Dependence of the density of GaIn3N4 (P3m1) on the biaxial strain in the (0001) plane and search for a target value

For GaIn3N4 (P3m1), the biaxial strain in the (0001) plane is sought at which a density of 6.589 g/cm³ is obtained, with a tolerance of 0.009 g/cm³. All runs were carried out with PET-OMat-S in UPET 0.3.1. Runs can be carried out at -1, -0.5, 0, +0.5 and +1 % and at no other settings.

The initial run is performed at 0 % and gives 6.499 g/cm³.

It is known that stretching a crystal usually lowers its density. With the value so far too low, -0.5 % was therefore calculated next, giving 6.544 g/cm³.

Assuming a linear dependence between the last two points, the target would be reached at about -1.00 %. At -1 %, the nearest setting available, 6.590 g/cm³ is obtained.

The result therefore agrees with the target of 6.589 g/cm³ within the tolerance, so no further runs were made. In total, three runs were required.